For Si3GeO8 (Fmm2), we search for the pressure that gives a lattice parameter a of 5.285 Å, with a tolerance of 0.003 Å. The calculations use PET-MAD-S 1.6 in UPET. You can pick from 0, 3, 6 and 12 GPa, and no other settings are possible for the runs.

The first setting is 0 GPa, which gives 5.310 Å. A value that is too high has to be corrected, and because pressure usually shortens the lattice parameters, the correction means going to 3 GPa. That run gives 5.291 Å. The direction was right but the step was too small. Going on to 6 GPa, we get 5.278 Å. The target of 5.285 Å lies between the results for the neighbouring settings 3 GPa and 6 GPa, but neither result is within the tolerance. The closer of the two is 3 GPa, with 5.291 Å. A straight line between the two results reaches 5.285 Å at about 4.4 GPa.